Runs with r2SCAN in VASP are to find the biaxial strain in the (010) plane at which the density of W3C (Pnma) is 18.34 g/cm³, within 0.02 g/cm³. The settings are limited to -2.4, -1.6, -0.8 and 0 %.

The first setting, −1.6 %, gives 18.22 g/cm³. Value too low. Because stretching a crystal usually lowers its density, the search moves to −2.4 %. Result: 18.33 g/cm³. That meets the target of 18.34 g/cm³ within tolerance after two runs. Search complete.